## The density of states near the Fermi level across crystals that contain palladium: a search for one value

We search 11 crystals that contain palladium for a density of states near the Fermi level of 0.273 states/eV per atom, within 0.030 states/eV per atom, calculating one candidate at a time with RPBE in GPAW 26.7.0. All structures here are relaxed beforehand with PBE. The mean atomic mass is known for all candidates. The table collects it.

| candidate | mean atomic mass (u) |
|---|---|
| LiPd2Sn (Heusler) | 84.6 |
| CaZrPd2Sn2 (R3m) | 96.9 |
| PdSi (Pnma) | 67.3 |
| CaPd2As2 (I4/mmm) | 80.6 |
| AuPd3 (Cu3Au type) | 129.1 |
| Fe4PdPt3 (Cmmm) | 114.4 |
| NiPdGe (P4/nmm) | 79.2 |
| Co3PdSi3Ge (R3) | 55.0 |
| Co2PdSi6 (Immm) | 43.6 |
| Fe3Pd (Cu3Au type) | 68.5 |
| MnCoPd3Pt3 (P-4m2) | 127.3 |

The choice follows a trend seen in earlier results for crystals that contain palladium. Those with a higher mean atomic mass mostly have a higher density of states near the Fermi level.

1. We start with CaPd2As2, whose density of states near the Fermi level comes out at 0.392 states/eV per atom.
2. The value is too high. Next comes Fe3Pd, whose mean atomic mass of 68.5 u is lower, and it gives 1.123 states/eV per atom.
3. Contrary to the rule of thumb, Fe3Pd takes us further from the target. Clearly, the mean atomic mass is not all that counts. We need a lower value, so we choose Co3PdSi3Ge, with a lower mean atomic mass of 55.0 u. Its result is 0.442 states/eV per atom.
4. The last two results, on a straight line, place the target at a mean atomic mass near 51.6 u. Co2PdSi6 lies closest with 43.6 u and gives 0.279 states/eV per atom.

The result lies within the tolerance of the target, which makes this the crystal we seek.